Looking through crystals that contain aluminium for the right elastic constant C33

Which of 12 crystals that contain aluminium has an elastic constant C33 of 228.0 GPa, to within 7.0 GPa? We calculate the elastic constant C33 for one candidate at a time, using PBEsol in VASP.

The table below lists the formation energy of each candidate, taken from earlier calculations.

```
candidate   structure  formation energy (eV/atom)
Al4SbAs2P       P-42m                       −0.35
YAl2InO6        P-3m1                       −2.86
TiAlCu           I4mm                       −0.30
HfAl2          P6/mmm                       −0.34
Zn2Al3InO8       R-3m                       −2.40
Al2BSb2As       I-4m2                        0.07
ScAlGa2S6          R3                       −1.01
AlGaNiPd         P4mm                       −0.64
Y2AlGaO6        P-6m2                       −3.10
Al2BAs2P        I-4m2                       −0.18
ScAlGa2N4       P-42m                       −1.05
Al3AsP2          P3m1                       −0.52
```

We can use earlier results for crystals that contain aluminium here: those with a higher formation energy mostly have a lower elastic constant C33, so this guides the choice.

We start with Al3AsP2, whose elastic constant C33 comes out as 157.6 GPa.

That falls short of the target, so we choose a candidate with a lower formation energy, namely ScAlGa2N4 at −1.05 eV/atom. The calculation gives 228.9 GPa.

This is within the tolerance, so this crystal is the one we were looking for.